### Dependence of the band gap of ZrGe3O8 (C222) on biaxial strain in the (100) plane

The target is a band gap of 2.66 eV for ZrGe3O8 (C222), to within 0.01 eV. The setting varied is biaxial strain in the (100) plane, and each run uses PBEsol in GPAW 26.7.0. Runs exist for -3, -2, -1 and 0 % only.

At 0 %, the starting point, the result is 2.54 eV. Too low a value at the very first setting, which lies at one end of the range, leaves settings on one side only. Of these, -2 % is tried next and gives 2.66 eV. Here the result is close enough to 2.66 eV to fall within the tolerance, which ends the search.